## Determination of the strain along [001] under uniaxial stress at which NiSi (Pmmn) attains a specified Fermi velocity

For NiSi (Pmmn), the strain along [001] under uniaxial stress is to be found at which the Fermi velocity equals 6.026 ×10⁵ m/s within 0.007 ×10⁵ m/s. Runs are made with MS2 in VASP 6.6.1. The available settings are restricted to -4.5, -3, -1.5 and 0 %.

A first calculation is made at 0 %, with the result 5.966 ×10⁵ m/s.

The first run was made at an extreme of the available settings, and the value obtained was too low. Only the settings on one side therefore remain, and -1.5 % is taken next. It gives 6.026 ×10⁵ m/s.

Agreement with the target within the tolerance is reached, and the search is closed, two runs having been made.